We look for a mean nearest-neighbour distance of 2.7179 Å, within 0.0200 Å, among 10 crystals of two elements. Each candidate is calculated separately. The method is PBEsol, the unnamed program.

The table gives the known mean atomic mass of each candidate.

```
candidate	mean atomic mass (u)
Si7Sn3 (R3m)	55.27
W5Mo3 (P4/mmm)	150.88
AgSb (WC type)	114.81
NbTe2 (C2/m)	116.04
NiO (rock salt)	37.35
InSn (I-4m2)	116.76
Ta2Br (C2/m)	147.27
AlNi (R-3m)	42.84
ZrMo2 (cubic Laves)	94.37
Al4Cu (I4/mmm)	34.29
```

The mean atomic mass helps us here. In earlier results for crystals of two elements, crystals with a higher mean atomic mass mostly also had a larger mean nearest-neighbour distance.

We begin with Ta2Br and obtain 2.6811 Å. The result is too low. A crystal with a higher mean atomic mass should help. We choose W5Mo3, at 150.88 u, and get 2.7221 Å. So this is the crystal we were looking for.